Target: a minimum direct gap of 3.6 eV, within 0.1 eV. Candidates: 14 crystals that contain silicon. Each is calculated in turn with LDA in SIESTA. The following table gives the formation energy of the candidates. These values come from earlier calculations.

```
candidate	structure	formation energy (eV/atom)
Cu2HgSiTe4	Pmn2_1	0.0181
Zr5SiN8	F-43m	-1.9212
SiGe2SnO8	Cmm2	-2.1676
TiSi3C4	P3m1	-0.1768
Y2Ni2SiTe	R3m	-0.8274
SiSn5C6	P31m	0.6754
SiGe	R3m	0.0168
HfSiC2	P6_3mc	-0.0740
Si3Ge3N8	Pm	-1.0199
HfNiSi	half-Heusler	-0.8929
MgSiO3	Pbcn	-3.1711
Si3GeO8	C2/m	-2.8369
HfSiSnO6	P2	-2.6152
HfZn4SiO8	I-4	-2.3933
```

Among crystals that contain silicon, a higher formation energy mostly goes with a smaller minimum direct gap. Earlier results show this. The search uses it as a guide.

HfZn4SiO8 is calculated first. It gives 2.8 eV. Too low. The next pick is Si3GeO8, whose formation energy is lower, at -2.8369 eV/atom. It gives 3.8 eV. A linear estimate from the last two results gives a formation energy of about -2.7482 eV/atom. The closest remaining candidate is HfSiSnO6, with -2.6152 eV/atom. Its result is 3.6 eV. This crystal is the one sought. The search ends after three runs.